Matching a target formation energy within a set of crystals that contain potassium

Which of 10 crystals that contain potassium has a formation energy of -1.58 eV/atom, within 0.08 eV/atom? We calculate the formation energy with PBE in SIESTA, one candidate at a time.

For each candidate, the volume per atom is known from earlier calculations, as shown in the table.

| candidate | volume per atom (Å³) |
|---|---|
| K2ZrAl2O6 (R-3m) | 16.0 |
| CsK3Cl4 (Pm-3m) | 36.0 |
| KCu4S3 (P4/mmm) | 17.7 |
| K3Bi (P6_3/mmc) | 43.4 |
| K2Sr8Si3S5 (Fmm2) | 30.7 |
| KTlBr2 (P-3m1) | 37.0 |
| K2TiMoO6 (P4/mmm) | 12.4 |
| KNbSO2 (P4mm) | 18.9 |
| K2MoO4 (spinel) | 18.2 |
| K2Be2BiAs (P-6m2) | 26.1 |

We pick candidates with one trend in mind. In earlier results for crystals that contain potassium, a larger volume per atom mostly came with a higher formation energy.

For K2TiMoO6, our first candidate, the calculation gives -2.36 eV/atom. Since we are below the target, we move to a larger volume per atom and try K2MoO4, with a volume per atom of 18.2 Å³. This gives -2.17 eV/atom. A linear estimate gives a volume per atom of about 36.2 Å³ for the target. The nearest remaining candidate is CsK3Cl4 (36.0 Å³), which gives -2.16 eV/atom. That is too low, so the next candidate should have a larger volume per atom: K3Bi, with 43.4 Å³. It gives -0.36 eV/atom. Drawing a straight line through the last two points, we expect the target at a volume per atom of about 38.4 Å³. We pick KTlBr2, whose volume per atom of 37.0 Å³ is nearest, and get -1.58 eV/atom. That meets the target of -1.58 eV/atom within the tolerance, so this is the crystal we wanted.